To find the biaxial strain in the (0001) plane at which the volume per atom of Ti3GeO8 (R3m) comes to 22.823 Å³ (within 0.060 Å³), I did a series of rigid-ion Morse calculations with LAMMPS 22 Jul 2025. For the setting itself, the options are limited to 0, +1.2, +2.4 and +3.6 %.

Starting at 0 %, the calculation gave 22.634 Å³. With the current value too low, and given that stretching a crystal usually gives it more volume, the sensible next step was +1.2 %. It produced 22.932 Å³. Neither of the adjacent settings 0 % and +1.2 % gets within the tolerance, although 22.823 Å³ lies between what they give. The best of them is +1.2 %, with 22.932 Å³. By linear interpolation the target would be reached at about +0.8 %, which is not one of the available settings.